Calculations with rSCAN in VASP 6.6.1 are used to find the biaxial strain in the (001) plane at which the volume per atom of HfO2 (P4_2/nmc) comes to 11.231 Å³, to within 0.030 Å³. Calculations are available only at 0, +1, +2 and +3 %.

The first run, at 0 %, gives 10.890 Å³. Stretching a crystal usually gives it more volume, as is known. As the value so far is too low, the search continues with +2 %, which produces 11.246 Å³. With this result inside the tolerance, the search is complete after two runs. If interpolated between the runs, a value of exactly 11.231 Å³ is obtained at approximately +1.92 %.